At which thickness of a film with (10-10) faces does the electron affinity of AlN (wurtzite) reach 2.922 eV, within 0.010 eV? Calculations with SCAN in VASP answer this. Before these calculations, the structures had been relaxed with PBEsol. Only the values 5.4, 8.1, 10.8 and 13.5 Å can be sampled in the calculations.

The starting point is 13.5 Å. It gives 2.702 eV. Run one used the outermost setting, and the value came out too low. The remaining settings are all on one side. The search moved to 10.8 Å. This run gave 2.763 eV. The step went the right way. Going further, to 8.1 Å, gives 2.856 eV. The direction was right, but the step was too small. A run further on, at 5.4 Å, gives 2.915 eV. The result is within the tolerance, so the search stops. In total we made four runs.

The runs are collected in the table that follows, in the order they were carried out.

```
thickness (Å)  electron affinity (eV)
13.5                            2.702
10.8                            2.763
8.1                             2.856
5.4                             2.915
```